The goal is the pressure at which MgHgTe2 (I-42d) has a density of 5.75 g/cm³, to within 0.02 g/cm³. Runs use r2SCAN in VASP. Only the settings 0, 1, 2 and 3 GPa are available for runs.

A first run at 1 GPa yields 5.90 g/cm³.

Pressure raises the density. With the value so far too high, the search continues at 0 GPa, which yields 5.76 g/cm³. This matches the target of 5.75 g/cm³ within tolerance. The search stops after two runs.